# Ba2PbO4 (I4/mmm): control of the band gap by variation of the pressure

The aim is to identify the pressure for which the band gap of Ba2PbO4 (I4/mmm) equals 1.40 eV to within 0.02 eV. This is addressed by calculations with VASP at the PBE level. The set of settings for which runs are possible is limited to 0, 5, 10, 15 and 20 GPa.

At 20 GPa, a value of 1.70 eV is obtained.
A value that was too high was obtained at the extreme setting used first, so that only one side of the range was left to be searched. The calculation with 10 GPa gave 1.52 eV.
A straight line through the last two results reaches the target at about 3.3 GPa. The nearest available setting, 5 GPa, gives 1.40 eV.
The result therefore agrees with the target of 1.40 eV within the tolerance, so no further runs were made. In total, three runs were required.